Screening crystals that contain aluminium by formation energy

This search goes through 14 crystals that contain aluminium one at a time, calculating the formation energy with PBE+U in VASP, until one reaches -3.41 eV/atom within 0.10 eV/atom. For all candidates the mean atomic mass is already available:

```
candidate,mean atomic mass (u)
LiMnAlF6 (P321),22.54
EuMnAl2Ga (Pnma),66.12
V2Al2Fe2O9 (P2),27.44
Mn2Al2Sb2O9 (Pbam),36.76
MnAlCuF6 (P-31c),28.83
Al2Co2Sb2O9 (Pbam),37.29
Na2Cr2Al2O7 (Cc),24.30
EuAlCo4 (P6/mmm),69.11
MnCr2Al3O9 (P2_1),25.59
Ba3V2AlO9 (Cm),45.66
EuAl3Ru (P4/mmm),66.80
SrAl2Ni2O6 (I4/mcm),32.27
Cr2Al2HgO7 (C2/c),39.21
Eu4ErAl18Rh6 (F-43m),64.77
```

Among earlier results for crystals that contain aluminium, those with a higher mean atomic mass mostly have a higher formation energy, which guides the choice here.

1. First up is Al2Co2Sb2O9: its formation energy comes out at -2.15 eV/atom.
2. The result is above the target, so we moved to LiMnAlF6, whose mean atomic mass is lower at 22.54 u. It gives -3.45 eV/atom.

So this is the one, and the search is complete after two runs.